On the biaxial strain in the (10-10) plane required for a given strain normal to the plane of InBP2 (R3m)

For InBP2 (R3m), the biaxial strain in the (10-10) plane is sought at which the strain normal to the plane comes to -1.847 %, within 0.300 %. Each run is a calculation with PET-OMat-S in UPET 0.3.1. The set of settings at which calculations were possible is limited to -3, -1.5, +1.5 and +3 %.

The first calculation, at +1.5 %, gives -1.121 %. Given that the present result is too high, and given that a crystal that is stretched in a plane usually gets thinner across it, the appropriate next setting is +3 %. It gives -2.398 %. No setting satisfies the requirement. The target, -1.847 %, falls between the results obtained with the neighbouring settings +1.5 % and +3 %, and neither is within the tolerance. Setting +3 % comes nearest, with -2.398 %. Interpolating linearly between the two gives approximately +2.4 %.